The question is at which share of Ni replaced by Li the density of NiH (rock salt) reaches 8.017 g/cm³, within 0.400 g/cm³. This is answered by calculations with PET-OMAD-S in UPET 0.3.1. The available settings are limited to 0, 25, 50 and 100 %.

Starting at 50 %, the result is 4.569 g/cm³.

As the result is too low and the direction is not yet clear from one point, 100 % was tried as well. This gives 0.846 g/cm³.

A linear estimate from the last two runs puts the target at about 4 %. The closest setting available, 0 %, was used and gives 8.022 g/cm³.

With this, the tolerance is satisfied and the search was stopped.